Tuning the density of SrEuO2 (P2/m) by strain along [001] under uniaxial stress

The strain along [001] under uniaxial stress is sought at which the density of SrEuO2 (P2/m) comes to 6.59 g/cm³, to within 0.01 g/cm³. Runs use PBE with the unnamed code. The answer is limited to the computed settings, which are 0, +1.2, +2.4 and +3.6 %.

The search begins at 0 % with a result of 6.67 g/cm³.

So far the value is too high. It is known that stretching a crystal usually lowers its density. Accordingly +1.2 % is tried next and yields 6.63 g/cm³.

The last two results, joined by a straight line, point to about +2.4 %. At +2.4 %, the nearest setting, the result is 6.59 g/cm³.

This is within the tolerance of the target, and the search ends after three runs.